## Finding the strain along [1-100] under uniaxial stress that gives Zn4HgS5 (R3m) a chosen volume per atom

The question is which strain along [1-100] under uniaxial stress gives Zn4HgS5 (R3m) a volume per atom of 20.73 Å³, with a tolerance of 0.01 Å³. Runs with Stillinger-Weber in LAMMPS settle it. We can run the calculation only at -1, -0.5, 0, +0.5 and +1 %.

A first calculation at 0 % returns 20.80 Å³. The value so far is too high. Since stretching a crystal usually gives it more volume, the next run moves to -1 %, which gives 20.73 Å³. This lies within the tolerance, and the search ends after two runs.